To establish the pressure that gives FeNi4Ru3 (R-3m) a lattice parameter c of 12.750 Å (tolerance 0.008 Å), a series of RPBE calculations was performed with VASP. Runs are available at 0, 2.5, 5 and 7.5 GPa and at no other settings.

An initial calculation at 0 GPa returned 12.806 Å.

The next setting, 5 GPa, was selected on physical grounds: the value so far was too high, and pressure usually shortens the lattice parameters. This run gave 12.696 Å.

The last two results, joined by a straight line, point to about 2.5 GPa. A calculation at the nearest available setting, 2.5 GPa, gave 12.749 Å.

The result is within the tolerance, and no further runs were needed. In total the search took three runs.